Tuning the effective electron mass of CdSn5S6 (Pm) through the biaxial strain in the (010) plane

At which biaxial strain in the (010) plane does CdSn5S6 (Pm) reach an effective electron mass of 0.42 mₑ, within 0.01 mₑ? This is answered with r2SCAN calculations in VASP. The crystal structures had been relaxed beforehand with a different method, r2SCAN+rVV10. Only the settings -1.5, -0.75, 0, +0.75 and +1.5 % are available for calculation.

A first calculation at 0 % gives 0.37 mₑ. The result is below the target. A second run at -1.5 % is needed to find the direction. It gives 0.42 mₑ. This result matches the target of 0.42 mₑ within the tolerance. The search ends here, after two runs.